### Finding the biaxial strain in the (001) plane that gives SrNbCrPbO6 (F-43m) a chosen volume per atom

Our question is at what biaxial strain in the (001) plane the volume per atom of SrNbCrPbO6 (F-43m) reaches 12.52 Å³, allowing a tolerance of 0.02 Å³. To answer it, we run calculations with PBE in Quantum ESPRESSO. Only -2.25, -1.5, -0.75 and 0 % are available as settings for the runs, and any answer must be chosen from among them.

We begin with a first run at -1.5 %, which gives 12.39 Å³. Because the current value is too low, we need to push it the other way. Here a basic physical fact helps: stretching a crystal usually gives it more volume. Following it, we choose 0 % and obtain 12.63 Å³. From a linear estimate based on the latest two runs, the target should be reached at about -0.69 %. We choose -0.75 % as the nearest setting and obtain 12.51 Å³. That result is close enough to the target, 12.52 Å³, and the search ends after three runs.